### Finding the biaxial strain in the (10-10) plane that gives SiO2 (P6_222) a chosen minimum direct gap

For SiO2 (P6_222), the question is at which biaxial strain in the (10-10) plane the minimum direct gap reaches 5.756 eV, within 0.010 eV. Calculations with PBEsol in VASP answer it one run at a time. Only the following settings can be computed: -2.4, -1.2, 0, +1.2 and +2.4 %.

The search opens at 0 %, with a result of 5.718 eV. Since the result lies below the target and one run says nothing about the trend, a second run follows at +2.4 %. The result is 5.488 eV.

The result went in the wrong direction, so the search switches to the other side, at -1.2 %, which gives 5.782 eV. The target of 5.756 eV lies between the results for -1.2 % and 0 %, two neighbouring settings, but neither of them comes within the tolerance. The closer of the two is -1.2 %, with 5.782 eV. A straight line drawn between the two results would reach the target at about -0.7 %.

Taken together, the runs described above look like this, listed in the order they were performed.

```
strain (%)  minimum direct gap (eV)
0                             5.718
2.4                           5.488
-1.2                          5.782
```